The aim here is to find the share of Br replaced by Cl at which CsPbBr3 (Pnma) has a density of 4.642 g/cm³, give or take 0.020 g/cm³. Each run uses PBEsol in VASP 6.6.1. Runs can be done only at 0, 8.3, 66.7, 91.7 and 100 %, and at no other settings.

At 100 %, the first result is 4.568 g/cm³.

Run one used an extreme setting, and its value was too low. That leaves settings on one side only, and 91.7 % comes next, giving 4.629 g/cm³. This is close enough to 4.642 g/cm³, and the search ends.